Goal: find which of 10 crystals of space group R-3m has an elastic constant C12 of 58.88 GPa, within 5.00 GPa. We calculate the elastic constant C12 one candidate at a time with PET-OMat-S in UPET.

Below, the table gives each candidate with its mean nearest-neighbour distance from earlier calculations.

<table>
<tr><th>candidate</th><th>mean nearest-neighbour distance (Å)</th></tr>
<tr><td>Ta3W2C5</td><td>2.205</td></tr>
<tr><td>Ge2SeS</td><td>2.764</td></tr>
<tr><td>NbMo</td><td>2.746</td></tr>
<tr><td>Zr3TaN4</td><td>2.260</td></tr>
<tr><td>Zr5Al2C3</td><td>2.443</td></tr>
<tr><td>Be2AlGaIr4</td><td>2.507</td></tr>
<tr><td>HfCdBi2</td><td>3.235</td></tr>
<tr><td>Ta4MoC5</td><td>2.220</td></tr>
<tr><td>Ti2Ni3S2</td><td>2.305</td></tr>
<tr><td>Al4Pb</td><td>2.883</td></tr>
</table>

The choice follows a trend from earlier results: in crystals of space group R-3m, the mean nearest-neighbour distance and elastic constant C12 mostly move in opposite directions, so a larger mean nearest-neighbour distance points to a lower elastic constant C12. First candidate: Be2AlGaIr4. Its elastic constant C12 comes out at 160.18 GPa. The result lies above the target. Next is Al4Pb, whose mean nearest-neighbour distance is larger (2.883 Å), and it yields 60.78 GPa. This crystal fits 58.88 GPa, so the search closes after two runs.